We searched for the biaxial strain in the (0001) plane that brings the in-plane stress of Ba2HN (R-3m) to 0.629 GPa within 0.080 GPa, calculating each setting with PBEsol in VASP 6.6.1. Calculations are available only at -1, -0.5, +0.5 and +1 %, so the answer is limited to these settings.

The search began at −1 %, where the value is −0.866 GPa.

Given that more stretching needs more tensile stress, a value that is too low points toward −0.5 %, and the run there gave −0.428 GPa.

A linear estimate from the last two runs points to about +0.71 %. We used +0.5 %, as near to this as possible, and found 0.417 GPa.

Since the value moved toward the target without reaching it, we went on to +1 %, which yields 0.823 GPa.

The search ends without a match. The settings +0.5 % and +1 % are neighbours, and the target of 0.629 GPa falls between their results, yet both miss the tolerance. The closest result, 0.823 GPa, comes from +1 %. Interpolating linearly between the two suggests about +0.76 %.